Which of the crystals of space group Pm that contain sulfur has the minimum direct gap we are after?

The search is for one of 12 crystals of space group Pm that contain sulfur with a minimum direct gap of 1.4 eV, give or take 0.1 eV. Each candidate is calculated in turn with r2SCAN in GPAW. Earlier calculations already give the formation energy of each candidate, as listed below.

```
candidate      formation energy (eV/atom)
MgZn3S4                            -1.162
Zn2Cd2Se3S                         -0.806
Mg3ZnSeS3                          -1.459
ZnCd3S4                            -0.852
Sn6Pb2Te2Se5S                      -0.444
Ge2Sn6Te2Se5S                      -0.317
Sn4Te2SeS                          -0.320
Cd6TeSe3S2                         -0.728
Cd2Pb6Se5S3                        -0.659
Mg3Zn2CdS6                         -1.288
Zn6TeSe3S2                         -0.829
Zn3Cd3Te4S2                        -0.616
```

Previous results give us a rule of thumb for crystals of space group Pm that contain sulfur. When their formation energy is higher, their minimum direct gap is mostly smaller, and this guides the choice.

We start with Sn4Te2SeS, which comes out at 1.0 eV. The value lies below the target. A crystal with a lower formation energy should help, so Zn3Cd3Te4S2 (-0.616 eV/atom) is next, giving 0.6 eV. Zn3Cd3Te4S2 breaks the rule of thumb. Its result lies further from the target, which shows that the formation energy alone does not decide the outcome. Since the value falls short, we look for a lower formation energy and choose ZnCd3S4, with -0.852 eV/atom. Its result is 1.7 eV. The linear estimate from the last two results is a formation energy of about -0.788 eV/atom. That makes Zn2Cd2Se3S, with -0.806 eV/atom, the nearest remaining match, and it gives 1.4 eV. So this is the crystal we set out to find, and it took four runs to get there.